Aim: find which of 14 films with (010) faces has an ionisation energy of 6.68 eV, within 0.20 eV. The ionisation energy is calculated with r2SCAN in VASP 6.6.1, one candidate at a time. These calculations start from structures relaxed with another method, PBE. The candidates and their band gap, as known from earlier calculations, are as follows.

| candidate | crystal structure | film | band gap (eV) |
|---|---|---|---|
| SnSiO4(010) | Cmmm | 6.5 Å | 2.014 |
| CuAsS(010) | Pnma | 5.7 Å | 1.102 |
| ZrHfO4(010) | P2_1/c | 9.8 Å | 4.548 |
| Y3Sc2InN6(010) | – | 7 Å, Y at the surface | 1.185 |
| Si4GeSn(010) | Imm2 | 8.1 Å, H-capped | 1.095 |
| GaAlN2(010) | Cm | 6.3 Å | 2.661 |
| ScAlGaN3(010) | Imm2 | 8.8 Å | 2.365 |
| TaNO(010) | P2_1/c | 10.1 Å | 0.909 |
| AlIn2As2P(010) | Cm | 8.4 Å | 1.611 |
| CuSbSe2(010) | Pnma | 10.1 Å | 0.642 |
| Ge2SnTe3(010) | Cm | 4.3 Å | 0.636 |
| Si5SnC2(010) | Cm | 3.6 Å | 1.034 |
| SnPbTeS(010) | Cm | 6.6 Å | 0.559 |
| AlGa2InP4(010) | Cm | 9.9 Å | 1.806 |

Among films with (010) faces, a larger band gap mostly goes with a higher ionisation energy, according to earlier results. We use this to choose the next candidate. First candidate: Si4GeSn(010). Its ionisation energy comes out at 4.65 eV. This is too low. The next choice is GaAlN2(010), whose band gap is larger, at 2.661 eV. It gives 6.11 eV. The last result is too low, so the search moves to a larger band gap. ZrHfO4(010) (4.548 eV) gives 8.00 eV. Search ended. Based on the results so far and the search rule, the wanted crystal should have a band gap between 2.661 eV and 4.548 eV. No untried candidate lies in this range. The closest result was that of GaAlN2(010), with 6.11 eV.